Calculations with LDA in GPAW were used to find the pressure that brought the volume per atom of Al2AsP (R3m) to 20.5 Å³, within 0.1 Å³. The runs were limited to 0, 1.5, 3 and 6 GPa. No other settings were possible.

First run at 6 GPa: 19.9 Å³. Since the value was too low and pressure lowers the volume per atom, the setting was moved to 3 GPa. That run gave 20.5 Å³. This result was close enough to the target of 20.5 Å³, within the tolerance, and the search was finished.